**Finding the pressure that gives CuAu (P4/mmm) the wanted Drude plasma energy**

The question here is what pressure brings the Drude plasma energy of CuAu (P4/mmm) to 8.36 eV, to within 0.01 eV. Calculations with PBEsol in the unnamed plane-wave code answer it. Calculations were possible at 0, 5, 10 and 20 GPa, and at no other settings.

First run at 0 GPa: 8.26 eV.

The value from the first run is too low, and that run used the end setting of the range. So the only settings worth trying are on the opposite side. With 5 GPa the result is 8.31 eV.

Drawing a straight line through the last two results puts the target near 10.0 GPa. I ran the nearest setting, 10 GPa, and got 8.36 eV.

Good enough. The search ends here, after three runs in total.